We look for the biaxial strain in the (100) plane that gives HfPtS4 (P2/m) a maximum zone-centre phonon frequency without LO shift of 360 cm⁻¹, within 1 cm⁻¹, using PBE+D3(BJ) calculations in GPAW 26.7.0. The available runs cover -3.6, -2.4, -1.2 and 0 % and nothing in between.

A first run at −2.4 % returns 356 cm⁻¹. The value is below the target. One point gives no direction, so we try −1.2 % next and get 351 cm⁻¹. Treating the change between the last two runs as linear, we expect the target near −3.4 %. The run at −3.6 %, the nearest available, gives 360 cm⁻¹. This result falls inside the tolerance, and the search stops here.